**Setting the biaxial strain in the (001) plane to match a wanted density for Sr3Fe2O5 (Immm)**

Goal of this workflow: a density of 5.533 g/cm³ (within 0.008 g/cm³) for Sr3Fe2O5 (Immm), reached by adjusting the biaxial strain in the (001) plane. Each run is a PBEsol calculation in the unnamed code. The set of settings that can be run is fixed to -1, -0.5, 0, +0.5 and +1 %.

Our first setting is 0 %, which gives 5.616 g/cm³. The result so far is too high. Since stretching a crystal usually lowers its density, the next run moves to +0.5 %, which gives 5.576 g/cm³. A linear estimate from the last two runs suggests +1.04 %. The nearest setting on offer is +1 %, and it gives 5.535 g/cm³. Since the value is within the tolerance, the workflow stops at this point.